Calculations with PET-OMat-S in UPET are used to find the strain along [100] under uniaxial stress that brings the volume per atom of CuO (P4_2/mmc) to 11.192 Å³ within 0.010 Å³. Only the following settings can be evaluated: -2, -1, 0, +1 and +2 %.

An initial run is made at 0 % and gives 11.077 Å³.

The value so far is too low. Since stretching a crystal usually gives it more volume, the next run uses +2 %, which gives 11.193 Å³.

This is within the tolerance of the target, and the search ends.